**The ionisation energy of films with (11-20) faces and a search for a set value**

We look for a crystal among 13 films with (11-20) faces with an ionisation energy of 4.833 eV. A result within 0.050 eV counts. Each candidate is calculated on its own with LDA in PySCF. The crystal structures were relaxed with PBEsol before these calculations.

We already have the band gap for each candidate from earlier calculations. Here they are.

| candidate | crystal structure | film | band gap (eV) |
|---|---|---|---|
| Cd2SeS(11-20) | P3m1 | 8.4 Å | 1.64 |
| Si2GeSn(11-20) | R3m | 6.1 Å, H-capped | 1.42 |
| In2CS(11-20) | P3m1 | 3.8 Å | 1.04 |
| AlBSbAs(11-20) | P3m1 | 7.5 Å | 0.25 |
| Pb2SeS(11-20) | R-3m | 4.2 Å | 1.48 |
| SnPbSeS(11-20) | R3m | 4.2 Å | 1.22 |
| AlSb(11-20) | wurtzite | 10.9 Å | 1.11 |
| CdHgTeS(11-20) | R3m | 6.6 Å | 0.97 |
| Ge2Sn3C(11-20) | P3m1 | 4.1 Å | 0.35 |
| Hg2Pb3Te5(11-20) | – | 11 Å, Hg at the surface | 0.17 |
| SiGe2Pb(11-20) | R3m | 4.2 Å | 0.38 |
| SnPb4Te4Se(11-20) | R3m | 9.1 Å | 0.70 |
| Al2InAsP2(11-20) | P3m1 | 4.0 Å | 1.96 |

For films with (11-20) faces, earlier results show that the band gap and the ionisation energy mostly rise together. So a larger band gap points to a higher ionisation energy. I chose candidates with this in mind.

We start with In2CS(11-20). The result is 5.504 eV. This is too high. So we pick a crystal with a smaller band gap: AlBSbAs(11-20), with 0.25 eV. It gives 4.635 eV. From the last two results, a straight line suggests a band gap near 0.43 eV. We take SiGe2Pb(11-20), whose band gap is 0.38 eV. The result is 4.846 eV. It meets the target within the tolerance. The search needed three runs to find this crystal.